### Finding a crystal with a given ionisation energy among films that contain lithium

The search ran over 15 films that contain lithium, looking for an ionisation energy of 9.574 eV within 0.200 eV. Candidates were calculated one after another with PBE in VASP. We did not relax the structures in these runs. That had been done beforehand with PBEsol. Earlier calculations had already given us the band gap of all the candidates. They are listed here.

\begin{tabular}{lrrr}
\hline
candidate & crystal structure & film & band gap (eV) \\
\hline
Li3Al2GaO6(010) & C2/m & 12.8 Å & 3.5 \\
NaLiCl2(110) & P4/mmm & 8.1 Å & 5.3 \\
LiAlF4(110) & – & 9 Å, F at the surface & 6.7 \\
LiCuBrCl(11-20) & P3m1 & 3.9 Å & 2.5 \\
LiAuTe4(010) & P2/c & 4.4 Å & 0.9 \\
LiAsSe2(010) & Cc & 13.5 Å & 0.6 \\
Li2TaNbO6(11-20) & R-3 & 10.3 Å & 3.2 \\
LiGaS2(11-20) & P3m1 & 15.2 Å & 1.4 \\
LiBr(10-10) & wurtzite & 14.3 Å & 4.9 \\
LiMgN(001) & Pnma & 10.0 Å & 0.4 \\
Li3Al3Cl2F10(110) & – & 9 Å, Cl at the surface & 5.4 \\
LiGaO2(11-20) & R-3m & 8.7 Å & 2.6 \\
Li2AlGaO4(010) & C2/m & 5.7 Å & 3.1 \\
LiBeAs(100) & P4/nmm & 3.7 Å & 1.4 \\
LiScTe2(11-20) & R3m & 9.2 Å & 0.8 \\
\hline
\end{tabular}

Earlier results for films that contain lithium showed that those with a larger band gap mostly had a higher ionisation energy. We used that to guide the choice. Our first calculation was for LiBr(10-10) and gave an ionisation energy of 7.062 eV. It was too low, so we went for a crystal with a larger band gap. That was LiAlF4(110), at 6.7 eV, and it came out at 9.640 eV. This was the crystal we wanted, so we stopped there.